Target minimum direct gap for LaLuO3 (P3m1): search over biaxial strain in the (0001) plane

At which biaxial strain in the (0001) plane does the minimum direct gap of LaLuO3 (P3m1) reach 4.894 eV, within 0.010 eV? Calculations with SCAN in VASP answer this. Calculations can be run at -2.4, -1.6, -0.8 and 0 % and at no other settings.

Starting at 0 %, the result is 4.935 eV. The first run used an end of the available range and gave a value above the target. Only settings on one side remain, so -0.8 % is run next. It gives 4.926 eV. The last step went the right way but not far enough, so the next run is at -1.6 %, further on. It gives 4.864 eV. The search ends without a match: the results for -1.6 % and -0.8 %, adjacent settings, lie on either side of 4.894 eV, yet both miss the tolerance. -1.6 % comes closest, giving 4.864 eV. Interpolating linearly between them gives about -1.21 %.